Determination of the biaxial strain in the (001) plane at which ZrAlCN (P4/mmm) attains a target strain normal to the plane

The biaxial strain in the (001) plane at which the strain normal to the plane of ZrAlCN (P4/mmm) reaches 1.10 %, within 0.10 %, was sought by calculations at the PBEsol level with VASP 6.6.1. Calculations can be performed only at the following settings: -1.5, -0.75, +0.75 and +1.5 %.

A first calculation was made at +1.5 %, yielding -1.02 %. So far the result is too low. It is known that a crystal that is stretched in a plane usually gets thinner across it. Accordingly, +0.75 % is chosen as the next setting, and -0.52 % is obtained. A straight line through the last two runs reaches the target at about -1.68 %. The nearest available setting, -1.5 %, was used next and gave 1.10 %. This lies within the tolerance, and the search is ended.